**Finding the strain along [1-100] under uniaxial stress at which Ba2TlPCl2 (P-6m2) reaches a set mean nearest-neighbour distance**

Problem: at which strain along [1-100] under uniaxial stress does the mean nearest-neighbour distance of Ba2TlPCl2 (P-6m2) reach 3.174 Å, within 0.001 Å? Calculations with PBEsol in GPAW answer this. Runs can be done only at -2.25, -1.5, -0.75 and 0 %.

At -2.25 %, the first run gives 3.149 Å. Here the value is too low. It is known that stretching a crystal usually moves its atoms apart, so -1.5 % is chosen next. The run gives 3.157 Å. Drawing a straight line through the last two results puts the target at about +0.09 %, so 0 % is run next and gives 3.174 Å. Since this lies within the tolerance of the target value, no further runs are needed.